Question: at which strain along [001] under uniaxial stress does the volume per atom of TaNb3Ga4O16 (C2) reach 10.379 Å³, within 0.010 Å³? Calculations with HSE06 in VASP are used to answer it. Only the following settings can be checked: -3.6, -2.4, -1.2 and 0 %.

First, at 0 %: 10.581 Å³. Current result: too high. It is known that stretching a crystal usually gives it more volume. That points to −1.2 %, which gives 10.515 Å³.

A straight line through the last two runs reaches the target at about −3.7 %. The nearest available setting is −3.6 %, which gives 10.382 Å³. The result meets the target (10.379 Å³) within tolerance. Search complete.